## Finding the biaxial strain in the (0001) plane at which Mg3Te2Se (P3m1) reaches a wanted strain normal to the plane

Using the chgnet package with CHGNet 0.3.0+D3(BJ), we search for the biaxial strain in the (0001) plane at which the strain normal to the plane of Mg3Te2Se (P3m1) equals −0.675 %, allowing 0.100 %. Runs can be performed at -1, -0.5, +0.5 and +1 %, but not at any intermediate setting.

The first calculation, at +1 %, yields −1.222 %. The result so far is too low. Since a crystal that is stretched in a plane usually gets thinner across it, we move to +0.5 %, which gives −0.612 %. This is within the tolerance, so the search ends here after two runs.